Problem: at which pressure does the Fermi velocity of Li2CuBi (Heusler) reach 8.130 ×10⁵ m/s, within 0.050 ×10⁵ m/s? We answer this with WC calculations in GPAW. Calculations are available only at the following settings: 0, 4, 8, 12 and 16 GPa.

The first run, at 0 GPa, gives 7.291 ×10⁵ m/s. Since the opening run sat at an end of the available settings and fell short of the target, the search can move in one direction only. The next candidate is 8 GPa, which yields 7.928 ×10⁵ m/s. A straight line through the last two runs reaches the target at about 10.5 GPa. The nearest available setting is 12 GPa, which gives 8.148 ×10⁵ m/s. Here the result meets the target within the tolerance, and the search is complete after three runs.